# Locating the share of Si replaced by Ge at which Ca3SiO (Imma) attains a prescribed band gap

The question here is at which share of Si replaced by Ge the band gap of Ca3SiO (Imma) reaches 0.65 eV, within 0.01 eV, and calculations with HSEsol in VASP are used to answer it. It should be said that the structures were not relaxed in these calculations but had been relaxed beforehand with PBEsol. Only the settings 0, 25, 50, 75 and 100 % are open to calculation, which means that the value in question has to be located within this fixed set.

Starting at 25 %, one obtains 0.59 eV. This is too low, and since a single run does not show which way to go, a second run is made at 0 %. It gives 0.56 eV.

The last two runs, joined by a straight line, suggest that the target is reached at about 75 %. We therefore take 75 %, the nearest setting, and obtain 0.63 eV. On a linear estimate based on the last two runs the target lies at roughly 96 %. Of the settings available, 100 % comes closest, and there the result is 0.65 eV. The value is within the tolerance, so the search stops at this point.